Which of 11 crystals that contain yttrium has a shear modulus of 20.57 GPa, within 2.00 GPa? You calculate the shear modulus for one candidate at a time with SevenNet-0 in SevenNet. We start from known values. The next table gives the volume per atom of each candidate from earlier work.

| candidate | volume per atom (Å³) |
|---|---|
| Y2MgAlIr2 (Pmma) | 19.46 |
| YHfNi4 (F-43m) | 14.48 |
| Y4BrCl3O4 (I4mm) | 20.30 |
| YAl4Ga4InN10 (Pm) | 10.01 |
| YScAl2N4 (P2/m) | 10.91 |
| YScInN3 (P3m1) | 13.04 |
| YBiO3 (P3m1) | 14.86 |
| YNbO4 (P2/c) | 12.69 |
| LaYCu2O4 (C2/m) | 17.03 |
| LaYTi2Se6 (Fm-3m) | 24.03 |
| YAgTeO (R3m) | 20.78 |

Earlier results for crystals that contain yttrium show that a larger volume per atom mostly goes with a lower shear modulus. We use this to choose the next candidate.

You start with Y2MgAlIr2, which gives 24.28 GPa.

To bring the value down, you take YAgTeO, with a larger volume per atom (20.78 Å³), and obtain 7.14 GPa.

Joining the last two results by a straight line, you expect the target at a volume per atom of about 19.75 Å³. You pick Y4BrCl3O4, at 20.30 Å³, and get 21.60 GPa.

The value is close enough to 20.57 GPa, so this crystal is the answer.